Finding a target elastic constant C33 among crystals that contain beryllium

The question was which of 16 crystals that contain beryllium had an elastic constant C33 of 166.0 GPa, within 4.0 GPa. We calculated the elastic constant C33 one candidate at a time, with PET-OMat-S in UPET 0.3.1.

We started from earlier results. The table gives the mean nearest-neighbour distance for each candidate.

```
candidate	structure	mean nearest-neighbour distance (Å)
Be2CdHgSe4	P3m1	2.3559
Zn4BeSe5	I-4m2	2.4221
Be5Hg2TeS6	R3m	2.2094
BeCdSeS	R3m	2.3092
BeSnSe2	R-3m	2.6503
Be2CdHgTe4	P3m1	2.5616
Mg2Be2TeSe3	R3m	2.4001
BeSO4	I-4	1.5066
Be3HgSeS3	P3m1	2.1895
BeSiN2	P-6m2	1.6938
Be2CdHgS4	P3m1	2.2554
ZnBeS2	P6_3mc	2.1763
ZnBeTeSe	P3m1	2.3594
ZnBe3Se3S	R3m	2.2213
BeHgS2	P3m1	2.2142
BeCu2GeTe4	I-4	2.5163
```

Among crystals that contain beryllium, a larger mean nearest-neighbour distance had mostly gone with a lower elastic constant C33 in earlier results. We used this to choose.

A first calculation on Be2CdHgSe4 gave an elastic constant C33 of 126.6 GPa. Below the target. A crystal with a smaller mean nearest-neighbour distance was needed. We took ZnBeS2 (2.1763 Å), which gave 178.8 GPa. From the last two results, a straight line pointed to a mean nearest-neighbour distance near 2.2203 Å. We took ZnBe3Se3S, whose mean nearest-neighbour distance was 2.2213 Å. It gave 148.4 GPa. Too low. The next candidate needed a smaller mean nearest-neighbour distance. Be3HgSeS3 had 2.1895 Å and gave 175.7 GPa. Above the target. A crystal with a larger mean nearest-neighbour distance was needed. We took BeHgS2 (2.2142 Å), which gave 165.2 GPa. This was the one. It met the target of 166.0 GPa, and the search ended after five runs.